# Reaching a target mean nearest-neighbour distance for ZrHf2Te3Se3 (Cm) by varying the strain along [010] under uniaxial stress

At which strain along [010] under uniaxial stress does the mean nearest-neighbour distance of ZrHf2Te3Se3 (Cm) reach 2.7336 Å, within 0.0005 Å? We answer this with PBE+D3(BJ) calculations in VASP. The choice is restricted to the settings -2, -1, 0, +1 and +2 %, since runs are possible at these values only.

The search begins at 0 %, with a result of 2.7313 Å. It is well established that stretching a crystal usually moves its atoms apart. With the current value too low, the sensible next choice is +1 %, and it yields 2.7339 Å.

With the result inside the tolerance around the target of 2.7336 Å, the search is complete. Interpolated between the runs, the exact target of 2.7336 Å falls at approximately +0.88 %.